# Dependence of the lattice parameter a of Mg2GeO4 (spinel) on the share of Mg replaced by Zn

For Mg2GeO4 (spinel), the share of Mg replaced by Zn is varied until the calculated lattice parameter a equals 8.321 Å within 0.003 Å. All runs use PBEsol in Quantum ESPRESSO. Calculations are available only at the settings 0, 25, 50 and 75 %.

Starting at 25 %, the calculation produces 8.286 Å. This is too low. A single run does not show which way the setting should move, so a second run is made at 50 %. It gives 8.304 Å. A straight line fitted to the previous two runs crosses the target at about 74 %. The next calculation uses the closest available setting, 75 %, and yields 8.321 Å. Since this value is within the tolerance of the target value, no further runs are needed.

The following table summarizes every run in the order in which it was performed.

```
share replaced (%)  a (Å)
25                  8.286
50                  8.304
75                  8.321
```